**Screening crystals that contain copper for a chosen density**

Task: among 11 crystals that contain copper, find one whose density is 5.0 g/cm³, within 0.3 g/cm³. Candidates are computed one after another. We use PBE in VASP.

We already know the mean atomic mass of every candidate. The table lists these values.

| candidate | mean atomic mass (u) |
|---|---|
| NaZn2CuH6 (Fm-3m) | 22 |
| TaCu3Se3S (R3m) | 80 |
| GaCuS2 (P3m1) | 49 |
| Co2NiCu (P-6m2) | 60 |
| SrGdCu10 (P6/mmm) | 73 |
| Ti2ZnCuO6 (R3) | 32 |
| CoCuPt (P3m1) | 106 |
| ZnGaCuSb2 (Pmmm) | 88 |
| AlCuPt (Imm2) | 95 |
| CoCu3 (Fm-3m) | 62 |
| CdCuSeS (Pmm2) | 72 |

The choice rests on earlier results for crystals that contain copper. There, a higher mean atomic mass mostly comes with a higher density.

We start with CoCuPt. The result is 13.3 g/cm³.

The result lies above the target. So we move to a lower mean atomic mass. NaZn2CuH6, with 22 u, gives 4.0 g/cm³.

A linear estimate asks for a mean atomic mass of about 31 u. Of the remaining crystals, Ti2ZnCuO6 is nearest, with 32 u. This gives 5.0 g/cm³.

This crystal fits. The search is complete after three runs.